# Adjustment of the density of CoNiPd2 (P4/mmm) by biaxial strain in the (110) plane

This entry records the search for the biaxial strain in the (110) plane at which the density of CoNiPd2 (P4/mmm) reaches 10.108 g/cm³, within 0.020 g/cm³. Each run is an EAM calculation performed in LAMMPS 22 Jul 2025. Calculations are available only at the following settings: -1.5, 0, +1.5 and +3 %.

The first run, at 0 %, gives 10.431 g/cm³. So far the result is too high. It is known that stretching a crystal usually lowers its density. The search therefore moves to +3 %, which yields 10.096 g/cm³. At +3 % the result, 10.096 g/cm³, lies within the tolerance of the target, and the search ends after two runs.